Electron affinity as a selection criterion for sheets that contain sulfur

Candidates are drawn from 11 sheets that contain sulfur, and for each in turn the electron affinity is calculated with LDA in GPAW. The aim is a value of 5.4 eV, within 0.1 eV. All structures used here had first been relaxed with PBE+D3(BJ).

Earlier calculations give the band gap of every candidate, as set out in the following table.

| candidate | form | band gap (eV) |
|---|---|---|
| Zr2Hf2Se3S5 | 2 layers | 0.370 |
| Sb2SeSI2 | single layer | 1.605 |
| BiSbS3 | turned 180°, S over S | 0.675 |
| Li3AlGa2S6 | 2 layers | 2.135 |
| GaInSeS | turned 180°, Se over Ga | 0.959 |
| Sb4Se3S3 | 2 layers | 0.307 |
| WS2 | 5 layers | 0.917 |
| ZrHf2S6 | 4 layers | 0.859 |
| Hf4Se3S5 | single layer | 0.655 |
| Zr3HfS8 | single layer | 0.972 |
| ZrSnS4 | 2 layers | 0.000 |

Within sheets that contain sulfur, earlier work shows that a smaller electron affinity is mostly found together with a larger band gap, and candidates are chosen accordingly. For Sb2SeSI2, the first candidate, the electron affinity comes out at 4.4 eV. The result falls short of the target. The next candidate is therefore BiSbS3, whose band gap is smaller at 0.675 eV, and it yields 5.4 eV. With the target of 5.4 eV met within the tolerance, the search ends here, after two runs, with this crystal.